This experiment determines, with PBEsol in VASP, the strain along [100] under uniaxial stress at which Hf2TiTaSi4 (Pmmm) has a mean nearest-neighbour distance within 0.001 Å of 2.623 Å. The available settings are limited to -1.5, -0.75, 0, +0.75 and +1.5 %, and each run uses one of these.

An initial run at +1.5 % returns 2.627 Å. At this stage the result is too high, and stretching a crystal usually moves its atoms apart. Setting 0 % is therefore run next. It gives 2.618 Å. Drawing a straight line through the two latest results puts the target near +0.83 %, so the next run is at +0.75 %. It gives 2.623 Å. The value is within the tolerance, which ends the search after three runs.